Of 9 crystals that contain oxygen, the one whose longitudinal speed of sound equals 6.94 km/s to within 0.10 km/s is to be identified. Calculations are done singly, with SevenNet-0 using SevenNet. From previous calculations, the following values of the volume per atom are known for the candidates.

| candidate | structure | volume per atom (Å³) |
|---|---|---|
| SiGe2SnO8 | P1 | 18.0 |
| Li2AgAuO2 | Fmmm | 13.8 |
| Hf2TiNbO8 | P1 | 11.1 |
| TaRuO4 | P2_1/c | 10.5 |
| Ge2SnO6 | C2 | 15.6 |
| MgHf2O5 | Cmcm | 13.5 |
| HfO2 | rutile | 12.7 |
| Mg2GeSnO6 | R3 | 10.9 |
| Hf2TiVO8 | Cm | 13.5 |

In earlier work on crystals that contain oxygen, crystals with a larger volume per atom have mostly shown a lower longitudinal speed of sound. The next candidate is chosen with this in mind.

Starting with MgHf2O5, the result was 5.56 km/s.

The result falls short of the target. The next candidate is therefore Mg2GeSnO6, whose volume per atom is smaller at 10.9 Å³. Its result was 6.91 km/s.

This identifies the crystal in question, and no further candidates were examined.